Here the task is to tune the biaxial strain in the (001) plane until the band gap of Mg3Zn3W2N8 (Pm) is 2.88 eV, within 0.01 eV. The runs are done with PBEsol in Quantum ESPRESSO. The settings you can choose from are -1.5, 0, +1.5 and +3 %, and nothing in between can be run.

The calculation at 0 % comes out at 2.97 eV.

The result is too high, but a single run cannot tell us which way to move. A second run at +1.5 % gives 2.88 eV.

This lies within the tolerance of the target, so no further runs are needed.